**A hunt through crystals of space group Cmmm for a given net spin moment per atom**

There are 9 crystals of space group Cmmm to choose from. We want one with a net spin moment per atom of 0.04 μB, give or take 0.01 μB. Each candidate is calculated in turn with PBEsol in CP2K.

Earlier calculations supply one number per candidate: its mean nearest-neighbour distance. The table gives these numbers.

| candidate | mean nearest-neighbour distance (Å) |
|---|---|
| La3Al2RuO9 | 2.0448 |
| La3TiAl2O9 | 2.0466 |
| CoCu3 | 2.4607 |
| Cr2MoO9 | 1.8096 |
| Fe2PdPt | 2.6589 |
| HfVSe4 | 2.5124 |
| LaNi4Pt | 2.5184 |
| VPbO4 | 1.9568 |
| VSnO4 | 1.9511 |

For crystals of space group Cmmm, earlier results point one way. When the mean nearest-neighbour distance is larger, the net spin moment per atom is mostly larger too. That helps decide which candidate to try.

1. La3TiAl2O9 comes first. It gives 0.06 μB.
2. Too high. La3Al2RuO9 has a smaller mean nearest-neighbour distance, namely 2.0448 Å, so it comes next. It gives 0.03 μB.

So the search has found its crystal. It took two runs.